**Tuning the band gap of Ga2SeS (P-6m2) by changing the biaxial strain in the (0001) plane**

For Ga2SeS (P-6m2), we looked for the biaxial strain in the (0001) plane at which the band gap was 1.70 eV, give or take 0.01 eV. We ran r2SCAN in GPAW at one setting after another. All structures had been relaxed with PBE+D3(BJ) before we ran the calculations described here. We could only run calculations at -1.5, -1, -0.5 and 0 %, so we limited the search to these settings.

Our first run was at 0 %. It gave 1.51 eV. We had started at one end of the range, and the result there was already too low. Because no setting lay further out on that side, the search could only continue in the other direction. The next run used -0.5 % and returned 1.60 eV. Using a linear estimate from the last two runs, we expected the target at about -1.06 %. The run at -1 %, the nearest available setting, gave 1.65 eV. A straight line through the last two runs reached the target at about -1.50 %. The nearest setting available was -1.5 %, which gave 1.70 eV. This was within the tolerance, so the search stopped here.